For Ti2TaCu3 (P3m1), the pressure is varied until the density of states near the Fermi level comes to 0.952 states/eV per atom within 0.007 states/eV per atom. Method: LDA, program: SIESTA. Prior to these calculations, all structures had been relaxed with PBEsol. No settings other than 0, 5, 10 and 15 GPa can be run.

The search begins at 0 GPa, which gives 1.056 states/eV per atom. 5 GPa was chosen next, because the first run, made at one end of the range, had given a value that was too high and left settings on only one side. It gave 1.015 states/eV per atom.

A straight line through the last two runs reaches the target at about 12.7 GPa. The nearest available setting, 15 GPa, gives 0.938 states/eV per atom. The results at 5 GPa and 15 GPa bracket the target. 10 GPa, between them, gives 0.975 states/eV per atom. The target of 0.952 states/eV per atom is bracketed by the results for 10 GPa and 15 GPa, and these settings are neighbours, but both results are outside the tolerance. The search therefore ends without a setting. The closest result is 0.938 states/eV per atom, obtained with 15 GPa. A straight line between the two results gives about 13.1 GPa.